### Searching crystals that contain titanium for a target elastic constant C33

The question is which of 11 crystals that contain titanium has an elastic constant C33 of 162 GPa, within 10 GPa. I calculated candidates one at a time using PET-OMat-S in UPET. Earlier calculations already give the formation energy for all candidates. Here they are:

\begin{tabular}{lrr}
\hline
candidate & structure & formation energy (eV/atom) \\
\hline
TiCrSiC3 & P3m1 & 0.0888 \\
TiVHg & I4mm & 0.1464 \\
Ti2AlMo & P4/mmm & -0.3419 \\
Ti2NbN3 & P-3m1 & -1.4993 \\
TiPt2Mo5 & P-4m2 & -0.2413 \\
TiCo8Mo3 & P3m1 & -0.0550 \\
Ti2SnP & P6\_3/mmc & -0.8189 \\
TiAl5Cu & P4/mmm & -0.2303 \\
TiMoN2 & P312 & -1.0093 \\
TiNb2CoCu6 & P4mm & 0.0237 \\
TiAl2Rh & R-3m & -0.4444 \\
\hline
\end{tabular}

The choice follows a trend seen earlier among crystals that contain titanium, where a higher formation energy mostly goes with a lower elastic constant C33.

For TiMoN2, the first one I calculated, the elastic constant C33 is 657 GPa. To bring the value down I chose TiCrSiC3, with a higher formation energy (0.0888 eV/atom). It gives 275 GPa. Since the result is above the target, I picked TiVHg, with a higher formation energy of 0.1464 eV/atom. Its result is 158 GPa. This crystal fits the target within the tolerance, and I stopped the search after three runs.